Determination of the strain along [100] under uniaxial stress at which Si2GeO6 (C222) attains a target volume per atom

The strain along [100] under uniaxial stress at which the volume per atom of Si2GeO6 (C222) reaches 14.713 Å³, within 0.008 Å³, was sought by calculations at the PBEsol level with VASP. No runs can be carried out except at -2, -1, 0, +1 and +2 %.

The first run, at 0 %, gave 14.657 Å³. So far the result is too low. It is known that stretching a crystal usually gives it more volume. Accordingly, +1 % is chosen as the next setting, and 14.699 Å³ is obtained. As the last step fell short in the correct direction, the next run was performed at +2 %. It gave 14.739 Å³. The search is ended without a suitable setting. For the neighbouring settings +1 % and +2 %, results on either side of 14.713 Å³ were obtained, and neither lies within the tolerance. The nearest result, 14.699 Å³, was given by +1 %. Linear interpolation between the two places the target at about +1.3 %.